Among 13 crystals that contain phosphorus, I searched for one whose formation energy equals -0.50 eV/atom to within 0.09 eV/atom, using PBE+U calculations in VASP, one candidate at a time. Each candidate's mean atomic mass is known in advance, as shown in the table below.

```
candidate,structure,mean atomic mass (u)
V2MnP2O10,Fdd2,25.25
Cs2FeP2O7,Cc,41.30
GdErMn12P7,P-6,57.17
Na2EuP2C,P2_1/c,45.32
LiCoP2O7,P1,21.80
Eu3Ag8Pd12P6,Fm-3m,95.92
CrAsPO7,P2_1,26.99
VPO4F,C2/c,23.56
Gd2Fe7P4,Pmn2_1,63.79
Eu2Mn12P7,P-6,56.19
GdTmMo12P7,P-6,80.69
V3CuP4O16,Pm,24.84
KCoP2O7,P-1,24.72
```

For crystals that contain phosphorus, earlier calculations show that the formation energy mostly rises with the mean atomic mass: a higher mean atomic mass usually comes with a higher formation energy. This guided my choice.

The formation energy of VPO4F, the first candidate, is -2.71 eV/atom. Since the result falls short of the target, the next candidate has a higher mean atomic mass. I took GdTmMo12P7 (80.69 u) and obtained -0.52 eV/atom. That is within the tolerance of the target, and I stopped the search at this crystal.